Searching crystals that contain tungsten for a target formation energy

We look for a crystal with a formation energy of -1.8891 eV/atom, give or take 0.0300 eV/atom, among 14 crystals that contain tungsten. The formation energy is computed for one candidate after another, with r2SCAN in VASP.

For each candidate, the mean nearest-neighbour distance from earlier calculations is as follows.

\begin{tabular}{lr}
\hline
candidate & mean nearest-neighbour distance (Å) \\
\hline
NbAl6W2 (C222) & 2.64 \\
WMoC2 (R-3m) & 2.18 \\
PtW3 (Cu3Au type) & 2.80 \\
HfNbW2Si4 (Pmm2) & 2.57 \\
V3WSi2Ge2 (Pm) & 2.52 \\
W2MoC3 (Cm) & 2.20 \\
NbWGe4 (C2/m) & 2.72 \\
WMo2N3 (Cmc2\_1) & 2.17 \\
TaWMoSi6 (Fmm2) & 2.62 \\
CrW2MoO12 (I4/mmm) & 1.84 \\
WMoSi2Ge2 (Cmmm) & 2.62 \\
TaWMo2N4 (Pmm2) & 2.17 \\
Ti2VWSi4 (Pmmm) & 2.51 \\
ZrTi2WSi8 (Amm2) & 2.51 \\
\hline
\end{tabular}

For crystals that contain tungsten, earlier calculations suggest that the mean nearest-neighbour distance and the formation energy tend to rise together: a larger mean nearest-neighbour distance mostly means a higher formation energy. That guides which candidate to try. First up is TaWMoSi6, with a formation energy of -0.3655 eV/atom. The value lies above the target, and CrW2MoO12, whose mean nearest-neighbour distance of 1.84 Å is smaller, is tried next. The result is -1.8962 eV/atom. So this is the one, and no further candidates need checking.